Biaxial strain in the (001) plane as a control parameter for the strain normal to the plane of BeSO4 (I-4)

The aim was to identify the biaxial strain in the (001) plane at which BeSO4 (I-4) has a strain normal to the plane of -1.0 %, within 0.1 %. To this end, PBEsol calculations were carried out with Quantum ESPRESSO 7.5. No runs are possible at settings other than -2, -1, +1 and +2 %.

A first run at -2 % gave 1.1 %. The value obtained so far was too high. Since a crystal that is stretched in a plane usually gets thinner across it, the search moved to +1 %, which gave -0.5 %. A linear estimate based on the last two results places the target near +1.9 %. The closest available setting is +2 %, at which -1.1 % was obtained. The target of -1.0 % is thus met within the tolerance, and the search was concluded after three runs.